At which pressure does the lattice parameter a of Al3Pt2 (P-3m1) reach 4.06 Å, within 0.01 Å? Calculations with PBEsol in the unnamed code answer this. The available settings are 0, 5, 10 and 20 GPa, and no other values can be run.

Starting at 0 GPa, we obtain 4.20 Å.

The value so far is too high. Since pressure usually shortens the lattice parameters, the next setting to try is 10 GPa, which gives 4.13 Å.

A straight line through the last two runs reaches the target at about 20.0 GPa. The nearest available setting is 20 GPa, which gives 4.06 Å.

The search is therefore complete after three runs, with the result within the tolerance.